This search aimed to find the biaxial strain in the (0001) plane that brings the band gap of ZnCd2Te2Se (P3m1) to 0.315 eV, within 0.004 eV. All runs used PBEsol in VASP. Only the settings -0.75, 0, +0.75 and +1.5 % were available for the runs.

A first run was made at 0 % and gave 0.343 eV.

Too high. With only one point the direction was unclear, so we ran a second calculation at +1.5 %, which gave 0.395 eV.

A straight line through the last two runs reached the target at about -0.81 %. The nearest available setting was -0.75 %, which gave 0.315 eV.

That result met the target of 0.315 eV, and no further runs were made.